# Locating a prescribed effective hole mass within a set of crystals that contain arsenic

The search covers 13 crystals that contain arsenic. The target is an effective hole mass of 0.21 mₑ with a tolerance of 0.01 mₑ, and each candidate is calculated singly with r2SCAN in GPAW 26.7.0. Before these calculations, all structures had been relaxed with PBE.

Earlier calculations give the band gap of each candidate. The values are listed below.

```
candidate           band gap (eV)
Al10SbAsP8 (Pm)              0.70
Al2Ga2AsP3 (Cm)              1.66
Al3Ga3As2P4 (Pmm2)           1.70
AlGa3AsP3 (Cm)               1.76
Al6AsP5 (P31m)               2.26
AlGaSbAs (Cm)                0.76
AlGaInAs3 (P3m1)             0.44
AlGa2As2P (I-4m2)            1.62
Al4Sb2AsP (Fmm2)             1.16
Al8Sb3As5 (Cm)               1.13
Al2Ga2Sb3As (Cm)             0.63
Al2AsP (R3m)                 1.75
B3SbAsP (P3m1)               0.66
```

Earlier results for crystals that contain arsenic show that a larger band gap mostly goes with a larger effective hole mass. This trend guides the choice of candidates. First, Al2Ga2Sb3As is examined. Its effective hole mass is 0.13 mₑ. The result is below the target. Moving to a larger band gap leads to Al8Sb3As5, whose band gap is 1.13 eV. The calculation gives 0.24 mₑ. Since the result is too high, a candidate with a smaller band gap is chosen. AlGaSbAs has a band gap of 0.76 eV and gives 0.21 mₑ. With this result the sought crystal is found. The search is complete.